The search covers 10 crystals of space group P-6m2 that contain palladium for a Fermi velocity of 3.9 ×10⁵ m/s ± 0.2 ×10⁵ m/s. Each candidate is calculated separately with PBE in Quantum ESPRESSO 7.5.

The volume per atom of each candidate is known from earlier calculations and is listed below.

```
candidate  volume per atom (Å³)
InPd2Sb                  20.764
Cu2PdSn                  17.393
CoNi2Pd                  12.217
Pd2TeSe                  20.602
Co2NiPd                  12.225
Fe2CoPd                  12.725
Pd2BiSb                  22.301
Mn2CoPd                  13.908
Co3Pd                    12.200
AgAu2Pd                  17.178
```

The choice is guided by earlier results for crystals of space group P-6m2 that contain palladium: where the volume per atom is larger, the Fermi velocity is mostly higher as well.

First run: AgAu2Pd, giving 8.0 ×10⁵ m/s.

The result is above target. Next is Co3Pd, with a smaller volume per atom of 12.200 Å³, giving 2.9 ×10⁵ m/s.

A straight line through the last two results puts the target at a volume per atom of about 13.176 Å³. Closest among those left is Fe2CoPd (12.725 Å³), which gives 2.3 ×10⁵ m/s.

The result for Fe2CoPd moved away from the target, against the rule of thumb. Volume per atom is not the only factor. Mn2CoPd follows, chosen for its larger volume per atom of 13.908 Å³. Result: 3.9 ×10⁵ m/s.

The target is met within the tolerance, and this crystal ends the search.